I am searching for the biaxial strain in the (111) plane that brings the strain normal to the plane of Mg2AgAu (Heusler) to 2.158 %, within 0.200 %. Each run is an LDA calculation in the unnamed code. My runs have to be done at one of -3, -1.5, +1.5 and +3 %.

I started at −1.5 % and got 0.984 %. Result is too low. From physics, a crystal that is stretched in a plane usually gets thinner across it. Next I ran −3 %, and it gave 2.117 %. Good enough: the result is within tolerance, and I made two runs in total.